We search 11 crystals that contain indium for a band gap of 5.3 eV, within 0.1 eV, calculating one candidate at a time with PBE0 in VASP 6.6.1. The structures we start from come out of an earlier relaxation with PBEsol, not with the method used here.

For each candidate, the mean atomic mass is already known. Here it is:

```
candidate          mean atomic mass (u)
In3As2P (Cmc2_1)                  87.55
ScInCu2O4 (P-3m1)                 43.86
Sc2GaInO6 (P-6m2)                 37.04
GaIn2As3 (I-4m2)                  87.35
InAlSb2 (F-43m)                   96.33
GaIn5As2N4 (P31m)                 70.81
In3BN4 (Pm)                       51.41
AlIn4Sb5 (R3m)                   109.51
AlGaIn2As4 (Pmm2)                 78.25
Ga5InN6 (P4/mmm)                  45.62
Sc2AlInO6 (Cm)                    32.77
```

Among crystals that contain indium, a higher mean atomic mass mostly goes with a smaller band gap, judging by earlier results. That guides our choice here. We begin with In3As2P and get 1.5 eV. That lands too low. We choose Sc2AlInO6, which has a lower mean atomic mass of 32.77 u, and get 5.3 eV. So this is the crystal we are looking for, and we stop after two runs.